This section searches 13 crystals of space group Cm that contain selenium for one with a volume per atom of 32.3 Å³, within 0.4 Å³, calculating one candidate at a time with rev-vdW-DF2 in VASP.

The following table lists the known mean atomic mass of every candidate.

```
candidate     mean atomic mass (u)
Ge7SnSe8                     78.68
NbWSe4                       98.77
Sn8TeSe7                    101.88
Ge4TeSe2S                    76.02
Bi4TeSe3S2                  126.46
Ga3In3Te2Se4                 93.73
Sb4Te3Se3                   110.68
Nb3WTeSe4S3                  83.52
Sn3Sb6Te11Se                122.35
GeSnBi4Se8                  118.50
ReMoSe4                      99.67
Ga3In3Se4S2                  77.80
Mo4Se5S3                     72.90
```

Among crystals of space group Cm that contain selenium, a higher mean atomic mass has mostly gone with a larger volume per atom in earlier results, and the search uses this as a guide.

The first candidate is Sn8TeSe7, with a volume per atom of 28.0 Å³.

This is too low, so a crystal with a higher mean atomic mass comes next: Sn3Sb6Te11Se, whose mean atomic mass is 122.35 u. It gives 32.3 Å³.

The target of 32.3 Å³ is met within the tolerance by this crystal, and no further candidates are needed.